**Finding the pressure at which CdHg4Te3Se2 (C2/m) reaches a target lattice parameter b**

We look for the pressure at which CdHg4Te3Se2 (C2/m) has a lattice parameter b of 4.04 Å. A difference of 0.01 Å is allowed. The runs use PBEsol in VASP. The available settings are 0, 1.5, 3 and 6 GPa. Runs at any other setting are not possible.

We start at 0 GPa. The result is 4.14 Å. With the value too high, and knowing that pressure usually shortens the lattice parameters, we choose 3 GPa. This run gives 4.08 Å. The linear estimate from the last two runs is about 5.0 GPa. The closest setting we can use is 6 GPa. There the result is 4.04 Å. It is within the tolerance. So three runs were enough to reach the target.

The next table gives every run from this text, from first to last.

```
pressure (GPa),b (Å)
0,4.14
3,4.08
6,4.04
```